**Finding the biaxial strain in the (0001) plane that gives ZnS (P6_3mc) a set mean nearest-neighbour distance**

For ZnS (P6_3mc), the biaxial strain in the (0001) plane that gives a mean nearest-neighbour distance of 2.3211 Å, within 0.0030 Å, is sought with PBE calculations in VASP 6.6.1. Only the settings -4.5, -3, -1.5 and 0 % are available for runs.

The first run, at 0 %, gives 2.3576 Å. So far the result is too high, and stretching a crystal usually moves its atoms apart. The search therefore moves to -1.5 %: 2.3382 Å. The last two runs, joined by a straight line, point to about -2.8 %. -3 % is the closest available and gives 2.3203 Å. This is within tolerance of the target, 2.3211 Å, and the search ends after three runs.